# Finding a given formation energy among crystals that contain aluminium

Which of 15 crystals that contain aluminium has a formation energy of -2.5255 eV/atom within 0.1000 eV/atom? Candidates calculated in turn with PBE using VASP.

Candidates with their mean nearest-neighbour distance, as calculated before:

| candidate | structure | mean nearest-neighbour distance (Å) |
|---|---|---|
| Al2Ga2InAs5 | Imm2 | 2.499 |
| AlN | zinc blende | 1.906 |
| CaAl8CdCo2 | Cmmm | 2.529 |
| AlGa3Sb2N2 | Pmm2 | 2.177 |
| AlGa2SbP2 | I-4m2 | 2.454 |
| AlIn5SbAs4P | Pm | 2.615 |
| AlBiAsP | P3m1 | 2.528 |
| Al8In2Sb2As3P5 | Cm | 2.454 |
| TiAlCo4 | F-43m | 2.469 |
| Sc2AlGaIn2N6 | Pm | 2.179 |
| ZrAl2PbO6 | P4/mmm | 2.004 |
| AlGa2In3Sb6 | P31m | 2.744 |
| Ga3AlAs4 | P3m1 | 2.484 |
| LaAlO3 | Cm | 1.902 |
| AlGa2SbAs2 | P3m1 | 2.520 |

For crystals that contain aluminium, earlier results give a trend: where the mean nearest-neighbour distance is larger, the formation energy is mostly higher. The choice of candidates follows this. Start with AlGa2SbP2: -0.3384 eV/atom. Above target, so smaller mean nearest-neighbour distance next: LaAlO3, mean nearest-neighbour distance 1.902 Å, gives -3.0990 eV/atom. Linear estimate: mean nearest-neighbour distance about 2.017 Å. Closest remaining candidate ZrAl2PbO6 (2.004 Å): -2.5174 eV/atom. Accepted as the crystal looked for. Total: three runs.